The search looked for a shortest interatomic distance of 2.94 Å, within 0.04 Å, among 12 crystals of space group Fm-3m. Each candidate was calculated in turn in the unnamed code at the PBE level.

Below, the already known mean atomic mass is listed for every candidate.

```
candidate   mean atomic mass (u)
Al2Au                       83.6
Cs2SnI6                    127.3
Mg2OsH6                     27.2
WGe2                       109.7
Cs2AgBiF6                   69.7
MoTe2                      117.0
NiSi2                       38.3
Cs2AgBiBr6                 106.2
Mg2Sn                       55.8
WTe2                       146.3
Be2C                        10.0
WSe2                       113.9
```

The choice of candidates followed earlier results for crystals of space group Fm-3m, in which a higher mean atomic mass mostly came with a larger shortest interatomic distance.

WGe2 was calculated first. Its shortest interatomic distance was 2.65 Å. To raise the value, Cs2SnI6 was calculated next, its mean atomic mass being 127.3 u and thus higher. The result was 2.91 Å. As this crystal met the target of 2.94 Å, it was taken as the result of the search.